For SiO2 (P6_3/mmc), we seek the share of Si replaced by Ti that brings the lattice parameter a to 5.936 Å, allowing a deviation of 0.030 Å. The values come from SevenNet 0.13.0 calculations with SevenNet-l3i5+D3(BJ). Calculations are available at 0, 25, 50, 75 and 100 % and at no other settings.

We begin at 75 %, where the calculation yields 5.748 Å. With only one value, and that one below the target, the direction of the next step is not yet known. A run at 25 % is therefore added, giving 5.388 Å. Because that step led away from the target, the next run goes to the other side, at 100 %. It gives 5.933 Å. The target of 5.936 Å is thereby met within the tolerance, after three runs in all.